### Finding a wanted Debye temperature among crystals that contain aluminium

Among 11 crystals that contain aluminium, we look for a Debye temperature of 241.2 K, with a tolerance of 10.0 K. The Debye temperature is calculated with PET-MAD-S 1.6 in UPET 0.3.1, one crystal after another.

Here are the mean nearest-neighbour distances of the candidates, from calculations done before.

```
candidate       structure  mean nearest-neighbour distance (Å)
AlGa2Cd3Sb3Te3         Cm                               2.7094
Al2In3P5              R3m                               2.4383
Al4GaN5               I-4                               1.8973
Al2InSb3             P3m1                               2.6946
Li6Mg5Al             P3m1                               2.8783
AlGa3Bi2As2          P3m1                               2.5389
Al7As6P               R3m                               2.4393
TiAlMo2C2        P6_3/mmc                               2.2392
Al6SbAs3P2           P3m1                               2.4412
Al3InSb2P2           Fmm2                               2.4954
Al3Ga2InP6             Cm                               2.3738
```

Earlier results for crystals that contain aluminium show that those with a larger mean nearest-neighbour distance mostly have a lower Debye temperature. This guides the choice of candidates.

1. The search begins with Al3InSb2P2. Its calculated Debye temperature is 313.7 K.
2. We need a lower value, so we choose AlGa3Bi2As2 with its larger mean nearest-neighbour distance of 2.5389 Å. It gives 245.0 K.

This crystal meets the target of 241.2 K, so the search stops after two runs.